Search over biaxial strain in the (010) plane for a target density of AuPdSn8 (C222)

Which biaxial strain in the (010) plane gives AuPdSn8 (C222) a density of 8.756 g/cm³ within 0.010 g/cm³? Calculations with PBEsol in GPAW 26.7.0 answer this. Only -1.6, -0.8, 0, +0.8 and +1.6 % can be used as settings for the runs.

The search begins at 0 %, with a result of 8.649 g/cm³.

The current value is too low. It is known that stretching a crystal usually lowers its density. Accordingly, −1.6 % comes next and yields 8.755 g/cm³.

The tolerance is met, and the search concludes.